### Selecting among crystals that contain aluminium by formation energy

Among 11 crystals that contain aluminium, one with a formation energy of −0.4064 eV/atom, within 0.0700 eV/atom, is sought. Calculations use PET-OMAD-S+D3(BJ) in UPET, one candidate per run.

Known mean atomic mass for all candidates is listed below.

```
candidate    structure  mean atomic mass (u)
Al3GaTe2SeS       P3m1                    65
YSc2AlN4          Cmmm                    33
AlIn4As5           R3m                    86
ScAlN2            P3m1                    25
Al4Sb3As         P-43m                    69
AlBAsN             R3m                    32
YSc2AlN4          Cmme                    33
Sc2AlInN4         P3m1                    36
Al2SeS             R3m                    41
AlGaInP3          Imm2                    51
Al2InP3           Imm2                    44
```

Among crystals that contain aluminium, a higher mean atomic mass has mostly gone with a higher formation energy in earlier results. The search uses this to choose candidates.

1. AlGaInP3 is calculated first and gives −0.3317 eV/atom.
2. The result is above target. Next is Al2InP3, with a lower mean atomic mass of 44 u, giving −0.3897 eV/atom.

That meets the target within the tolerance. This crystal is the one sought, and the search ends here.